**Searching over the share of Sb replaced by As for a wanted lattice parameter a of InSb (zinc blende)**

Here we search for the share of Sb replaced by As that gives InSb (zinc blende) a lattice parameter a of 6.581 Å, to within 0.020 Å. The calculations are done with PBE+D3(BJ), using CP2K. The settings available to us are limited to 0, 25, 50, 75 and 100 %, so the search has to stay within these values.

As a starting point we choose 75 %, and the calculation gives 6.243 Å. This is too low. From one run alone we cannot tell which way to move, so a second run is made at 100 %. It gives 6.132 Å. Moving that way took us further from the target. We therefore go to the other side, to 50 %. The result is 6.354 Å. We are closer now, though not yet there. Continuing the same way to 25 % gives 6.464 Å. We moved in the right direction, but not far enough. So we go on to 0 % and get 6.574 Å. That result lies within the tolerance, and we can stop here. The search took five runs.